## How biaxial strain in the (001) plane controls the net spin moment per atom of BaNi3O4 (Cmmm)

Calculations in the unnamed code with PBEsol are used here. They should find the biaxial strain in the (001) plane at which BaNi3O4 (Cmmm) reaches a net spin moment per atom of 0.10 μB, within 0.01 μB. We may pick from -4.5, -3, -1.5 and 0 %. No other setting can be run.

The first run, at 0 %, gives 0.21 μB. At the end of the range, the first run gave a value that is too high. That leaves settings on one side only. Next is -3 %, which gives 0.16 μB. The change helped, but the target is not reached yet. Next is -4.5 %, further along. It gives 0.10 μB. Target reached: -4.5 % gives 0.10 μB. The search needed three runs.